The objective was a formation energy of 0.5438 eV/atom, within 0.1000 eV/atom, from one of 11 crystals of four elements. Candidates were calculated one after another in Quantum ESPRESSO with PBE.

The mean nearest-neighbour distance of each candidate was already known from earlier calculations and is listed below.

```
candidate   structure  mean nearest-neighbour distance (Å)
RbKGeF6          P3m1                                 2.08
NbMo2CN2        P-6m2                                 2.20
InCo3AgBi       P-6m2                                 2.63
ZrHfNb2N4        Pmm2                                 2.23
LiMnPO4           R-3                                 1.67
Sc4In2BN7        Imm2                                 2.09
Sr2NbAlO6      P4/mmm                                 2.10
Bi2SbTe2S       P-3m1                                 3.08
Cd3Pt3SnSb         Pm                                 2.73
Cu2AuAsSe4      P-42m                                 2.45
Mg2Zn5CdO8        R3m                                 2.00
```

For crystals of four elements, earlier results indicated that the formation energy was mostly higher where the mean nearest-neighbour distance was larger. The search made use of this.

LiMnPO4 was calculated first. Its formation energy came out at −2.0436 eV/atom. To bring the value up, a larger mean nearest-neighbour distance was needed. InCo3AgBi, at 2.63 Å, was calculated and returned 0.5043 eV/atom. The requirement was met, and no further crystals were examined.